## Screening crystals of four elements for a target formation energy

Goal: find a crystal among 13 crystals of four elements with a formation energy of -0.3945 eV/atom ± 0.0800 eV/atom. Each candidate gets its own r2SCAN run in VASP 6.6.1.

From earlier calculations, the mean nearest-neighbour distance of each candidate is already known:

| candidate | mean nearest-neighbour distance (Å) |
|---|---|
| Zr2Nb2CN3 (R-3m) | 2.2415 |
| Zr2SnPb3O9 (Cm) | 2.1155 |
| LiV4BiO12 (P-1) | 1.7805 |
| NaLiTa2Se6 (Amm2) | 2.4681 |
| NbPb2BiO6 (Amm2) | 2.0682 |
| Ba2TaBiO6 (P2_1/c) | 2.1914 |
| YSc2Al3N6 (P2/m) | 2.0478 |
| LiAgBi2O6 (R3) | 2.1310 |
| Mg2Cu2AsP (P-6m2) | 2.4921 |
| La2TaN3O (Immm) | 2.1465 |
| InPd6BBi (P-6) | 2.5222 |
| ZrTi3Pd4Sn4 (P-43m) | 2.6837 |
| Pt2WSnS8 (C2/m) | 2.4209 |

Past results on crystals of four elements point one way. A larger mean nearest-neighbour distance usually comes with a higher formation energy, and that helps decide what to try. NbPb2BiO6 goes first and comes out at -1.8283 eV/atom. That's too low, so next is a crystal with a larger mean nearest-neighbour distance: Mg2Cu2AsP, at 2.4921 Å. It gives -0.3997 eV/atom. That is the one. Finished after two runs.